**Screening crystals of two elements by mean nearest-neighbour distance**

Among 10 crystals of two elements, the aim is to find one with a mean nearest-neighbour distance of 2.758 Å, within 0.020 Å, by calculating the mean nearest-neighbour distance with PET-OMat-S in UPET for one candidate after another.

Each candidate's mean atomic mass is known beforehand and appears in the table below.

```
candidate	structure	mean atomic mass (u)
NbO2	I4_1/amd	41.6
ScAg	CsCl type	76.4
Ni2Cu5	R-3m	62.2
FeS	NiAs type	44.0
Fe2Ni	C2/m	56.8
LiBr	wurtzite	43.4
Al3Mo	I4/mmm	44.2
Zr10Ge7	P-31m	83.6
CoNi3	Cmmm	58.8
ZrSi	Cmmm	59.7
```

The choice is guided by earlier results for crystals of two elements: in these, a higher mean atomic mass mostly comes with a larger mean nearest-neighbour distance.

1. The first candidate is FeS, and its mean nearest-neighbour distance comes out as 2.305 Å.
2. That is too low, so a crystal with a higher mean atomic mass comes next: Ni2Cu5, whose mean atomic mass is 62.2 u. It gives 2.515 Å.
3. Taking a straight line through the last two results, a mean atomic mass of about 83.3 u should meet the target. This makes Zr10Ge7, at 83.6 u, the next choice, and it gives 2.754 Å.

Since this is within the tolerance of the target value, this crystal is the one that was looked for, found after three runs.